### The pressure needed for a given volume per atom of Al3GaO6 (R3)

To find the pressure at which Al3GaO6 (R3) has a volume per atom of 8.441 Å³ within 0.020 Å³, runs at several settings are calculated with PET-OMAD-S+D3(BJ) in UPET 0.3.1. Calculations are available only at 0, 4, 8 and 12 GPa.

A first run at 0 GPa yields 8.714 Å³.

So far the value is too high. It is known that pressure lowers the volume per atom, and this points to 8 GPa as the next setting. The calculation there gives 8.445 Å³.

This meets the target of 8.441 Å³ within the tolerance, which ends the search.